Screening crystals of two elements for a target effective electron mass

Here we search for an effective electron mass of 0.05 mₑ, within 0.01 mₑ, among 14 crystals of two elements. Candidates are calculated one at a time with LDA in Elk 10.4.9. The atomic positions and cell shapes were relaxed with r2SCAN first.

From earlier calculations we already know the band gap of every candidate. Here they are:

```
candidate,structure,band gap (eV)
CsH,rock salt,2.0
Bi2O3,P-3m1,1.1
CaSe,rock salt,1.9
CsAu,CsCl type,0.9
SiC,zinc blende,1.3
InF,rock salt,0.8
Na3Sb,P6_3/mmc,0.3
CaS,rock salt,2.2
SnC,zinc blende,0.8
MgSe,rock salt,1.6
SrS,rock salt,2.3
AgBr,rock salt,0.4
CdS,zinc blende,0.8
SiC,wurtzite,2.2
```

Earlier results tell us something useful here: among crystals of two elements, the effective electron mass is mostly larger when the band gap is larger. The choice of candidates follows this trend.

We start with CsAu. Its effective electron mass is 0.24 mₑ.

Too high. Next is Na3Sb, whose band gap is smaller, at 0.3 eV. Its result is 0.05 mₑ.

That is close enough to the target of 0.05 mₑ, so the search ends with this crystal after two runs.